The task is to bring the lattice parameter c of BaAl4 (I4/mmm) to 11.060 Å, within 0.010 Å, by changing the pressure. Each run is a PBEsol calculation in VASP 6.6.1. The available settings are 0, 2, 4 and 8 GPa. Runs at any other setting are not possible.

The first run, at 0 GPa, gives 11.226 Å.

The last run gives a value that is too high. The next setting follows from the fact that pressure usually shortens the lattice parameters. It is 2 GPa, and it gives 11.136 Å.

We draw a straight line through the last two results. It meets the target near 3.7 GPa. We run at 4 GPa, the closest setting, and get 11.066 Å.

It is within the tolerance. So three runs were enough to reach the target.

All runs described above are listed here in order.

```
pressure (GPa)   c (Å)
0               11.226
2               11.136
4               11.066
```